## Tuning the band gap of TiSnPb2O6 (Pmm2) by biaxial strain in the (100) plane

The target is a band gap of 1.922 eV for TiSnPb2O6 (Pmm2), with an accepted deviation of 0.010 eV. The required biaxial strain in the (100) plane is found from a series of PBEsol calculations in GPAW 26.7.0. Runs are restricted to the settings -1, 0, +1 and +2 %.

The initial setting is 0 %, for which the calculation gives 2.131 eV. Because a single run gives no indication of how the setting should be changed to lower the value, a second run is performed at +1 %. The result is 2.052 eV. A linear estimate places the target at about +2.6 %. Since +2 % is the nearest setting available, the next run is made there, with a result of 1.921 eV. With this result inside the tolerance, the search is complete after three runs.